Search for the strain along [100] under uniaxial stress at which Ba2NbGaO6 (P4/mmm) reaches a target mean nearest-neighbour distance

For Ba2NbGaO6 (P4/mmm), the strain along [100] under uniaxial stress is varied until the mean nearest-neighbour distance is 2.119 Å within 0.001 Å. All runs use PBEsol in the unnamed code. The settings open to calculation are -2.4, -1.6, -0.8 and 0 %, and no others.

At 0 % the result is 2.134 Å. The current value is too high. It is known that stretching a crystal usually moves its atoms apart. The next setting is therefore -1.6 %, giving 2.124 Å. By a straight line through the last two runs, the target lies near -2.40 %. At -2.4 %, the nearest available setting, the result is 2.119 Å. This is within the tolerance. The search is complete after three runs.